At which biaxial strain in the (0001) plane does the density of states near the Fermi level of Rh2W2C (R-3m) reach 0.75 states/eV per atom, within 0.01 states/eV per atom? Calculations with PBEsol in VASP answer this. Runs can be performed at -2.25, -1.5, -0.75 and 0 % and at no other setting.

The first run, at 0 %, gives 0.78 states/eV per atom.
With the first run at an extreme setting giving too high a value, the search can continue on one side only. It continues with -1.5 %, which gives 0.72 states/eV per atom.
A linear estimate from the last two runs puts the target near -0.75 %. The closest setting available is -0.75 %, which gives 0.75 states/eV per atom.
The result is within the tolerance, so the search stops here, after three runs.